# Selecting from crystals of space group P-3m1 by volume per atom

This section identifies which of 10 crystals of space group P-3m1 has a volume per atom of 17.579 Å³, within 0.300 Å³. We calculated candidates one by one with LDA in VASP 6.6.1. For each candidate, the table gives the known mean atomic mass.

| candidate | mean atomic mass (u) |
|---|---|
| ZnPt2Se3 | 115.41 |
| BaPb2Bi2 | 193.94 |
| CdPt2Se3 | 123.25 |
| Co2RuSi6 | 43.05 |
| CrRe2 | 141.47 |
| LiVS2 | 30.50 |
| Co2NiGe6 | 68.04 |
| Ru3Si2 | 71.88 |
| WMoSe4 | 99.28 |
| HgPt2Se3 | 137.94 |

The choice of candidates followed a trend from earlier results for crystals of space group P-3m1. In these, the mean atomic mass and the volume per atom mostly rise together.

The first candidate is BaPb2Bi2. Its volume per atom is 36.541 Å³. The result exceeds the target. Co2RuSi6, with its lower mean atomic mass of 43.05 u, gives 13.047 Å³. A linear estimate places the target near a mean atomic mass of 72.16 u. The closest remaining candidate is Ru3Si2, with 71.88 u, which gives 13.549 Å³. The value is too low. The next candidate, WMoSe4, has a higher mean atomic mass of 99.28 u and gives 19.564 Å³. The search ends here with no result. The mean atomic mass sought lies between 71.88 u and 99.28 u, as follows from the computed values and the search rule. None of the uncomputed candidates falls in this window. The closest result remains that of WMoSe4, at 19.564 Å³, against a target of 17.579 Å³.